Here the search runs over 13 crystals that contain fluorine. The aim is a band gap of 1.61 eV, within 0.30 eV, and each candidate is calculated separately with LDA in SIESTA 5.4.2.

The mean atomic mass is already known for all candidates. It is listed in the following table.

```
candidate          structure  mean atomic mass (u)
Ba2YTaF12               C222                  48.3
RbAgF3      cubic perovskite                  50.1
Mg2CdPbF8             I4/mmm                  43.4
Li3Ag3BrF5              P3m1                  43.3
SnF4                    C2/c                  38.9
SnSbF                  P-6m2                  86.5
KZnF3       cubic perovskite                  32.3
PbF4                  I4/mmm                  56.6
NbBi2SbF2              P-6m2                 111.8
MgF2                    Pa-3                  20.8
Nb3O7F                  Cmmm                  37.2
SrCaF4                 Fd-3m                  33.9
HfF2                  I4/mmm                  72.2
```

In earlier results for crystals that contain fluorine, the crystals whose mean atomic mass is higher mostly have a band gap that is smaller. This trend guides the choice.

The first candidate is Mg2CdPbF8, whose band gap comes out as 3.77 eV. Too high. Following the rule of thumb, we choose PbF4, whose mean atomic mass of 56.6 u is higher, and find 1.47 eV. Since the result is within the tolerance, the search has found its crystal.